The aim was to find, among 11 crystals that contain selenium, one whose Debye temperature is 202 K to within 4 K. I used SevenNet-0+D3(BJ) in SevenNet 0.13.0 and calculated one candidate at a time. The table below lists the volume per atom of each candidate, taken from earlier calculations.

```
candidate,structure,volume per atom (Å³)
AlHgAsSe,R3m,25.50
Mn2Cd2Te3Se,Cm,30.93
ZnIn2Se4,Ama2,26.78
Zn2CdHgTe2Se2,Cmm2,28.56
MgMnSe2,P-4m2,25.37
Zn6Te5Se,C2,27.23
Na3AlGeSe,Ima2,24.22
Sb4Te5Se,Cm,30.53
ZnSe,zinc blende,22.74
AlGaSe3,Cm,22.15
ZnAlAsSe,R3m,22.64
```

For crystals that contain selenium, earlier results indicate that a larger volume per atom mostly goes with a smaller value of Debye temperature, and I chose the candidates with this in mind.

A first run for Zn2CdHgTe2Se2 gives 151 K. The result lies below the target, so the next candidate was MgMnSe2, with a smaller volume per atom of 25.37 Å³. Its result is 193 K. A straight line through the last two results puts the target at a volume per atom of about 24.69 Å³. Of the remaining candidates, Na3AlGeSe comes nearest, at 24.22 Å³. It gives 201 K. This is the crystal sought, with a value that matches 202 K within the tolerance.